## Search over biaxial strain in the (0001) plane for a chosen density of WMoTeS3 (P3m1)

Using PET-OMat-S+D3(BJ) in UPET 0.3.1, I searched for the biaxial strain in the (0001) plane at which WMoTeS3 (P3m1) has a density of 7.69 g/cm³, to within 0.03 g/cm³. The available runs cover -3, -1.5, 0, +1.5 and +3 % and nothing in between.

At 0 % the result is 7.34 g/cm³.

At this point the value was too low, and it is known that stretching a crystal usually lowers its density. Following that, I tried −1.5 %, which gave 7.50 g/cm³.

A straight line through the last two runs reaches the target at about −3.3 %. The nearest setting available is −3 %, which gives 7.69 g/cm³.

At −3 % I get 7.69 g/cm³, which meets the target of 7.69 g/cm³. In total I made three runs.